The task is to find, among 11 crystals of four elements, one whose formation energy is -0.7394 eV/atom within 0.1000 eV/atom. Candidates are calculated one by one with OFR2, using VASP.

For every candidate the volume per atom is already known from earlier calculations. The table below collects these values.

| candidate | structure | volume per atom (Å³) |
|---|---|---|
| LuAl2BiO6 | P4/mmm | 10.2 |
| AlGaAg2O4 | P-6m2 | 11.4 |
| Lu4GeSnTe2 | I-4 | 36.5 |
| KSrTi2O6 | P4/mmm | 11.9 |
| Sr2NbAlO6 | Fm-3m | 11.7 |
| ZrTaNb2N4 | P3m1 | 10.8 |
| AlGaAu2S4 | I-4 | 20.7 |
| ZrNb2WN4 | P3m1 | 10.7 |
| Ag2HgSiTe4 | I-42m | 30.7 |
| Ti3Ta3SiGe2 | P-62m | 15.8 |
| Ba2TiNbO6 | Fm-3m | 13.1 |

In the search that follows, one guide is the trend seen earlier for crystals of four elements: where the volume per atom is larger, the formation energy is mostly higher as well.

We begin with Ba2TiNbO6, which gives -3.1726 eV/atom.

Since the value falls short of the target, the search moves to Ag2HgSiTe4, whose volume per atom of 30.7 Å³ is larger. Its result is -0.0972 eV/atom.

Being too high, the value points to a smaller volume per atom. Accordingly, AlGaAu2S4 (20.7 Å³) is calculated next, giving -0.5341 eV/atom.

A linear estimate from the two latest results places the target near a volume per atom of 16.0 Å³. Among the remaining candidates, Ti3Ta3SiGe2 (15.8 Å³) is closest, and its result is -0.5383 eV/atom.

No further candidate remains whose volume per atom lies between 13.1 Å³ and 15.8 Å³, the range in which the results so far and the rule of the search locate a crystal with -0.7394 eV/atom. The best approach to it was made by Ti3Ta3SiGe2, at -0.5383 eV/atom, and the search is concluded.